Screening crystals that contain oxygen by mean nearest-neighbour distance

Among 9 crystals that contain oxygen, we search for one whose mean nearest-neighbour distance is 1.8191 Å within 0.0200 Å. The candidates are calculated one by one with MACE-MPA-0+D3(BJ), using MACE.

Each candidate's mean atomic mass is already available and is shown in the table.

| candidate | mean atomic mass (u) |
|---|---|
| Ba2TaBiO6 (Fm-3m) | 76.1 |
| La2ScAlO6 (R-3) | 44.6 |
| Si2GeO6 (C2) | 25.0 |
| Sr2HfTiO6 (Amm2) | 49.8 |
| Ba4ZrHf3O12 (Im-3m) | 68.4 |
| BaCaO4 (P2_1/c) | 40.2 |
| ZrHf3O8 (P1) | 62.9 |
| Cu2SO4 (P2/c) | 31.9 |
| TiCd2SnO6 (R3) | 48.7 |

In crystals that contain oxygen, as earlier results show, the mean nearest-neighbour distance is mostly larger when the mean atomic mass is higher. This served as our guide in the search. The first candidate is Ba4ZrHf3O12, and its mean nearest-neighbour distance comes out as 2.2647 Å. To bring the value down, we take BaCaO4, which has a lower mean atomic mass (40.2 u). This gives 1.8122 Å. That matches the target of 1.8191 Å, and the search stops after two runs.